At which strain along [001] under uniaxial stress does Y2GeS4 (I-4m2) have a volume per atom of 24.16 Å³, within 0.02 Å³? The calculations below, done with MACE-MPA-0 in MACE 0.3.16, answer this. Runs are possible only at 0, +0.75, +1.5 and +2.25 %.

At 0 %, the first run gives 23.89 Å³. The value so far is too low. Since stretching a crystal usually gives it more volume, the next run was +1.5 %, which gave 24.17 Å³. This meets the target of 24.16 Å³ within the tolerance, and the search stops after two runs. Interpolated between the runs, the value 24.16 Å³ falls at about +1.446 %.